### Adjusting biaxial strain in the (11-20) plane to reach a target volume per atom in CdS (wurtzite)

The question is at which biaxial strain in the (11-20) plane the volume per atom of CdS (wurtzite) reaches 26.44 Å³, within 0.02 Å³. Calculations with MACE-MPA-0 in MACE are used to answer it. It should be recorded that runs were possible at 0, +0.5, +1 and +1.5 % and at no other settings.

A first calculation was made at 0 %. It gave 26.32 Å³.

Since the value so far is too low and stretching a crystal usually gives it more volume, the search continued with +0.5 %. This run gave 26.44 Å³.

The target is thus met within the tolerance, and the search concludes.